### Search over biaxial strain in the (10-10) plane for the mean nearest-neighbour distance of SiC (P3m1)

Search over biaxial strain in the (10-10) plane for SiC (P3m1). Goal: mean nearest-neighbour distance = 1.8755 Å within 0.0006 Å. Runs: Tersoff, LAMMPS 22 Jul 2025. Runs are available only at -0.5, 0, +0.5 and +1 %.

The first calculation, at 0 %, gives 1.8710 Å. The result is too low, and stretching a crystal usually moves its atoms apart. That points to +0.5 %, which was run next and gives 1.8732 Å. Estimate by straight line: +1.02 %. Next run at +1 %: 1.8753 Å. The result is close enough to 1.8755 Å. Search ends.

The runs so far are listed below in chronological order.

\begin{tabular}{lr}
\hline
strain (\%) & mean nearest-neighbour distance (Å) \\
\hline
0 & 1.8710 \\
0.5 & 1.8732 \\
1 & 1.8753 \\
\hline
\end{tabular}